At what biaxial strain in the (100) plane does the volume per atom of Pt2Se3S (Cm) come to 19.378 Å³, within 0.020 Å³? This is answered by calculations with PBE+D3(BJ), carried out in VASP. The data set contains runs for -1.6, -0.8, 0, +0.8 and +1.6 %, and for no other settings.

At 0 %, the first calculation gives 19.189 Å³. The value so far is too low. Since stretching a crystal usually gives it more volume, the next run uses +1.6 %, which gives 19.370 Å³. With 19.370 Å³ at +1.6 %, the target of 19.378 Å³ is reached after two runs.